# GeC (R-3m): setting the Young's modulus through the choice of strain along [0001] under uniaxial stress

The aim was a Young's modulus of 307.69 GPa for GeC (R-3m), to within 1.00 GPa, by adjusting the strain along [0001] under uniaxial stress. The calculations used PBEsol in Quantum ESPRESSO 7.5. The available settings are limited to -1.2, 0, +1.2 and +2.4 %, so the answer has to be taken from among these.

At 0 %, the calculation gives 315.19 GPa. Because the result is too high and the trend is not yet known, I ran a second calculation at -1.2 %. The result was 322.27 GPa. Linearly, the target would be reached at about +1.3 %. The nearest setting available is +1.2 %, and it yields 307.21 GPa. This meets the target within the tolerance. The search is complete after three runs.